### Finding the strain along [0001] under uniaxial stress that gives BaTiNi2Sb2 (R3m) a chosen mean nearest-neighbour distance

I want to find the strain along [0001] under uniaxial stress at which BaTiNi2Sb2 (R3m) has a mean nearest-neighbour distance of 2.5568 Å, within 0.0010 Å. For this I use PBEsol in Quantum ESPRESSO. Runs are possible at -2, -1, 0, +1 and +2 %, and at no other settings.

I begin at 0 %, which gives 2.5513 Å. The current result is too low. I use the fact that stretching a crystal usually moves its atoms apart, so +2 % is the natural next step. It gives 2.5638 Å. A linear estimate based on the last two runs points to about +0.9 %. At +1 %, the nearest available setting, the result is 2.5571 Å. This is near enough to 2.5568 Å, and the search is finished.